This search runs through 12 crystals that contain arsenic one by one. It stops at a longitudinal speed of sound of 4.361 km/s, within 0.050 km/s. All calculations use PET-OMAD-S in UPET.

Earlier calculations supply the volume per atom for each candidate. The table below gives them.

```
candidate    structure  volume per atom (Å³)
SnAs         rock salt                23.278
GaAl3As4         P-43m                22.876
In3BAs2P2          R3m                23.107
MgZnGe2As4         I-4                23.540
In5SbAs2P2         R3m                28.240
AlGaIn2AsP3         Cm                23.340
Al2In2Sb3As         Pm                29.990
InBAs2             R3m                20.345
In4As2PN            Cm                23.919
WAs             I4_1md                15.980
Nb2SbAsO10          Pm                13.190
In3BAs4          P-43m                23.860
```

Earlier results cover crystals that contain arsenic. In these, the longitudinal speed of sound is mostly lower where the volume per atom is larger. The search uses this as a guide. The first candidate is WAs. Its longitudinal speed of sound comes out at 4.804 km/s. The result is too high. Next is InBAs2, with a larger volume per atom (20.345 Å³). It gives 4.463 km/s. The linear estimate calls for a volume per atom near 21.651 Å³. The closest remaining candidate is GaAl3As4, with 22.876 Å³. The result is 5.311 km/s. Against expectation, GaAl3As4 moved the result away from the target. The volume per atom does not explain everything. Since the value is too high, a larger volume per atom is needed. Al2In2Sb3As has 29.990 Å³ and gives 3.949 km/s. A straight line through the last two results puts the target at a volume per atom of about 27.838 Å³. Of the remaining candidates, In5SbAs2P2 comes nearest, at 28.240 Å³. It gives 4.019 km/s. The value lies below the target. A candidate with a smaller volume per atom is needed. In3BAs4, at 23.860 Å³, gives 4.386 km/s. This is the crystal sought. The search ends after six runs.